This entry determines the biaxial strain in the (001) plane at which GaIn2As3 (I-4m2) attains a mean nearest-neighbour distance of 2.5879 Å, within a tolerance of 0.0010 Å. The calculations use PBE and were run in GPAW 26.7.0. The available settings are restricted to -2.4, -1.6, -0.8 and 0 %, and no intermediate values can be computed.

At -1.6 %, the starting point, the result is 2.5809 Å.

The value obtained so far is too low. Since stretching a crystal usually moves its atoms apart, the next run is made at -0.8 %, which gives 2.5882 Å. It agrees with the target of 2.5879 Å within the tolerance, which concludes the search.